Which strain along [001] under uniaxial stress brings the density of W4Te3Se5 (Cm) to 9.64 g/cm³ within 0.01 g/cm³? PBE+D3(BJ) runs in the unnamed code decide it. Settings other than -0.75, 0, +0.75 and +1.5 % cannot be run.

The first setting, 0 %, gives 9.70 g/cm³.

The result so far is too high, and stretching a crystal usually lowers its density. +0.75 % is therefore next and gives 9.65 g/cm³. That meets the target of 9.64 g/cm³ within tolerance after two runs. Search complete.